This section asks one question. What pressure gives NaLaZr2O6 (P4/mmm) a band gap of 3.876 eV, within 0.009 eV? Runs with r2SCAN in the unnamed plane-wave code settle it. Only the settings 0, 4, 8, 12 and 16 GPa are available for runs.

At 0 GPa, the first run yields 3.727 eV. The search started from an extreme setting. That run gave a value that was too low. All remaining settings therefore lie on one side. The next choice was 4 GPa, which gave 3.785 eV. By a linear estimate from the last two runs, the target lies near 10.3 GPa. The closest setting is 12 GPa. Its result is 3.878 eV. The value falls within the tolerance. The search took three runs in all.